At which strain along [110] under uniaxial stress does the band gap of SiO2 (rutile) reach 5.426 eV, within 0.010 eV? Calculations with PBEsol in VASP answer this question. For this search, the permitted settings are -3.6, -2.4, -1.2 and 0 % and no others.

At −2.4 %, the first run gives 5.504 eV. With the value above the target and only one run so far, a second run at −3.6 % is needed. It yields 5.547 eV. According to a straight line through the last two runs, about −0.2 % should meet the target. The run at 0 %, the closest setting, gives 5.318 eV. Drawing a straight line through the last two results puts the target near −1.7 %, so the next run is at −1.2 %. It gives 5.422 eV. That is close enough to 5.426 eV, so the search stops after four runs.

For reference, the complete set of runs is tabulated here in chronological order.

| strain (%) | band gap (eV) |
|---|---|
| −2.4 | 5.504 |
| −3.6 | 5.547 |
| 0 | 5.318 |
| −1.2 | 5.422 |